At which biaxial strain in the (001) plane does the volume per atom of Al3NiCuRu3 (Amm2) come to 13.178 Å³, within 0.010 Å³? Calculations with PBE in VASP are used to answer this. Only the settings -0.5, 0, +0.5 and +1 % were available for the runs.

Starting at 0 %, the calculation gives 13.093 Å³. So far the result is too low, and because stretching a crystal usually gives it more volume, the search moves to +1 %. There the calculation gives 13.260 Å³. The last two runs, joined by a straight line, point to about +0.51 %. The run is made at +0.5 %, the nearest available setting, with a result of 13.177 Å³. Here the target of 13.178 Å³ is met within the tolerance, after three runs in total.

For reference, each run described above appears in the following table, in order of execution.

\begin{tabular}{lr}
\hline
strain (\%) & volume per atom (Å³) \\
\hline
0 & 13.093 \\
1 & 13.260 \\
0.5 & 13.177 \\
\hline
\end{tabular}